### On the strain along [001] under uniaxial stress at which PbTe (rock salt) attains a set transverse strain

Sought: the strain along [001] under uniaxial stress at which the transverse strain of PbTe (rock salt) reaches 0.04 %, within 0.01 %. This is answered by calculations with PBEsol in GPAW. Calculations are possible at -2.4, -1.2, +1.2 and +2.4 % and at no other setting.

First, +2.4 % is tried, giving -0.09 %. The value so far is too low. Since a crystal that is stretched in one direction usually shrinks across it, +1.2 % was run next. It gave -0.04 %. A linear estimate from the last two runs puts the target near -0.7 %. The closest setting available is -1.2 %, which gives 0.04 %. The target is reached within the tolerance, and the search is stopped.